Finding the strain along [001] under uniaxial stress that gives TiAlCo2 (P4/mmm) a set mean nearest-neighbour distance

The task was to find the strain along [001] under uniaxial stress that brought the mean nearest-neighbour distance of TiAlCo2 (P4/mmm) to 2.4811 Å, within 0.0006 Å. Calculations were done with PBEsol in Quantum ESPRESSO 7.5. Runs were possible only at -4.5, -3, -1.5 and 0 %.

At −1.5 %, the first result was 2.4898 Å. The value was too high. Since stretching a crystal usually moves its atoms apart, the next run used −3 %, which gave 2.4852 Å. A linear estimate from the last two runs put the target near −4.3 %, so we ran at −4.5 %, the closest setting available. It gave 2.4810 Å. The value was within the tolerance, which ended the search.